For AlIn3N4 (Cm), the biaxial strain in the (010) plane is varied until the minimum direct gap equals 0.702 eV within 0.020 eV. All runs use SCAN in GPAW 26.7.0. Structures were relaxed beforehand with r2SCAN, not with the method used here. Only the settings -2.25, -1.5, -0.75 and 0 % can be used for runs.

A first run at -1.5 % gives 0.833 eV. The value is too high, and the direction to go is not yet clear. A second run at 0 % gives 0.665 eV. The target lies between the results at -1.5 % and 0 %. Next, -0.75 % is run, between the two, giving 0.751 eV. The search ends without a match. Between -0.75 % and 0 %, which are adjacent settings, the target of 0.702 eV is crossed, but neither result is within the tolerance. Closest: 0 %, giving 0.665 eV. By linear interpolation, the target would be reached at about -0.32 %.